# Identification among crystals of space group P4mm of a crystal with a given minimum direct gap

Which of 8 crystals of space group P4mm has a minimum direct gap of 0.79 eV, to within 0.07 eV? Candidates are calculated one after another with WC in Quantum ESPRESSO. Relaxation of the crystal structures had been carried out beforehand with r2SCAN.

The values of the mean atomic mass, known beforehand for all candidates, are given in the table below.

| candidate | mean atomic mass (u) |
|---|---|
| ScGa2InN4 | 44 |
| Y2ScInN4 | 49 |
| CaHfPb2O6 | 73 |
| ZrSnPb2O6 | 72 |
| PbTiO3 | 61 |
| CaTiPb2O6 | 60 |
| HfSnPb2O6 | 81 |
| ScAl2InN4 | 34 |

For crystals of space group P4mm, previous results show a tendency for the minimum direct gap to be larger where the mean atomic mass is higher. This is used to guide the search.

1. The initial calculation, for ScGa2InN4, returns 0.98 eV.
2. Too high, so ScAl2InN4 is tried next, with a lower mean atomic mass of 34 u. Its result is 0.75 eV.

The deviation from the target is within the tolerance, which identifies this crystal as the one sought.